# Finding the pressure that gives W4Si3Ge5 (Imm2) a chosen lattice parameter a

For W4Si3Ge5 (Imm2), we look for the pressure at which the lattice parameter a comes to 4.55 Å, within 0.01 Å. Each run is a calculation with PET-OMAD-S in UPET 0.3.1. Calculations are available only at the following settings: 0, 5, 10 and 15 GPa.

The search begins at 0 GPa, where the result is 4.62 Å. The value so far is too high. Since pressure usually shortens the lattice parameters, the next setting should lie on the side this indicates, so we try 5 GPa. It gives 4.58 Å. A linear estimate from the last two runs puts the target at about 8.8 GPa. The nearest setting we can use is 10 GPa, and it gives 4.55 Å. This is within the tolerance of the target, so the search ends here.

The table below lists all of these runs in the order in which they were made.

| pressure (GPa) | a (Å) |
|---|---|
| 0 | 4.62 |
| 5 | 4.58 |
| 10 | 4.55 |